# Finding the strain along [110] under uniaxial stress at which AlAs (zinc blende) reaches a target density

The task is to find the strain along [110] under uniaxial stress at which AlAs (zinc blende) has a density of 3.567 g/cm³, to within 0.005 g/cm³. Calculations with SevenNet-l3i5, performed in SevenNet, provide the answer. Only the settings -3, -1.5, 0, +1.5 and +3 % can be used in the calculations.

At 0 %, the calculation yields 3.589 g/cm³.

It is known that stretching a crystal usually lowers its density. With the present value too high, the search therefore continues with +3 %, and the result is 3.546 g/cm³.

From the last two runs, a linear estimate gives about +1.5 %. The next run is made at +1.5 %, the setting closest to it, with the result 3.566 g/cm³.

With this value the target of 3.567 g/cm³ is met within the tolerance, and the search is finished.